Finding the strain along [110] under uniaxial stress that gives GaAs (zinc blende) a chosen transverse strain

The task: find the strain along [110] under uniaxial stress at which GaAs (zinc blende) has a transverse strain of 0.6 %, within 0.1 %. We calculate with r2SCAN in VASP 6.6.1. Runs are available at -2.4, -1.2, +1.2 and +2.4 % and at no other setting, so the answer must be one of these.

A first calculation at +2.4 % gives -0.5 %. The last value is too low, and a crystal that is stretched in one direction usually shrinks across it. So we step to +1.2 %, where the calculation returns -0.3 %. That brings us closer without reaching the target. We go further, to -2.4 %, which gives 0.6 %. We are now within the tolerance, so no further run is needed. The search takes three runs in total.